Problem: at which pressure does the lattice parameter a of Au4NCl (I-4m2) reach 6.8549 Å, within 0.0100 Å? I answer this with r2SCAN calculations in VASP. Runs are only possible at 0, 4, 8 and 16 GPa.

My first calculation is at 0 GPa, and the result is 7.0876 Å. So far the value is too high. From physics, pressure usually shortens the lattice parameters. I therefore continue with 4 GPa, and the result is 7.0071 Å. From the last two points, a straight line gives roughly 11.6 GPa. The closest setting I can use is 8 GPa, and it gives 6.9445 Å. A linear estimate from the last two runs puts the target at about 13.7 GPa. I use the nearest setting, 16 GPa, and obtain 6.8530 Å. With this I have met the target of 6.8549 Å after four runs.